We have 12 crystals that contain fluorine and want the one with a maximum zone-centre phonon frequency without LO shift of 558 cm⁻¹, allowing 20 cm⁻¹. The maximum zone-centre phonon frequency without LO shift is calculated with SevenNet-l3i5 in SevenNet 0.13.0 for one candidate at a time. Earlier calculations give the mean nearest-neighbour distance of each candidate, listed in the table below.

```
candidate           mean nearest-neighbour distance (Å)
InSbF6 (R-3)                                      2.056
DyBi2O4F (P4/mmm)                                 2.382
Na4H3F (P4/mmm)                                   2.375
BaAlGaO3F2 (P-62c)                                1.959
CrCoF4 (Cmmm)                                     2.020
Sr2CaF6 (Immm)                                    2.440
BaPbF4 (R-3m)                                     2.618
KYF4 (R-3m)                                       2.326
BeF2 (P3_121)                                     1.561
CsBiF4 (R-3m)                                     2.447
AuPbOF (P4/nmm)                                   2.558
RbKMg2F6 (Fm-3m)                                  2.216
```

Earlier results for crystals that contain fluorine show that those with a larger mean nearest-neighbour distance mostly have a lower maximum zone-centre phonon frequency without LO shift. We use this to guide the choice.

First we calculate BaPbF4 and obtain 287 cm⁻¹.

Too low. Next is RbKMg2F6, whose mean nearest-neighbour distance is smaller, at 2.216 Å. Its result is 452 cm⁻¹.

Fitting a straight line through the last two results, the target lies near a mean nearest-neighbour distance of 1.958 Å. So we try BaAlGaO3F2, with a mean nearest-neighbour distance of 1.959 Å, and obtain 747 cm⁻¹.

Drawing a straight line through the last two points, we expect the target at a mean nearest-neighbour distance of about 2.124 Å. We pick InSbF6, whose mean nearest-neighbour distance of 2.056 Å is nearest, and get 609 cm⁻¹.

The search ends here without a hit. The rule that guided it, combined with what we computed, points to a mean nearest-neighbour distance somewhere from 2.056 Å to 2.216 Å. There is no untried candidate in that interval, so we stop. For the record, the closest result was the one for InSbF6, at 609 cm⁻¹.